**Screening crystals of three elements by density**

We search among 12 crystals of three elements for one with a density of 12.622 g/cm³ within 0.300 g/cm³, computing one candidate at a time with HSEsol in the unnamed plane-wave code. The candidates and their known mean atomic mass are:

```
candidate	structure	mean atomic mass (u)
W2S3O3	C2/m	64
Fe2CoSn	F-43m	72
InAu2Bi	P-6m2	179
BaNiIr2	R3m	145
Cd3PbSe4	Pm-3m	108
Hf2GaC	P6_3/mmc	110
InNiSn	half-Heusler	97
BaZn2Ni	R3m	82
CdPb3Se4	Pm-3m	131
Ti6Si2Ge	P-62m	46
Cu2GeTe3	Imm2	97
Y3CdN	Pm-3m	79
```

For crystals of three elements, earlier results link a higher mean atomic mass with a higher density in most cases. The next choice relies on this. The first candidate is CdPb3Se4, and its density comes out as 8.115 g/cm³. Too low. Next comes InAu2Bi, with a higher mean atomic mass of 179 u. We obtain 12.823 g/cm³. The result lies within the tolerance. We take this crystal as the answer and end the search.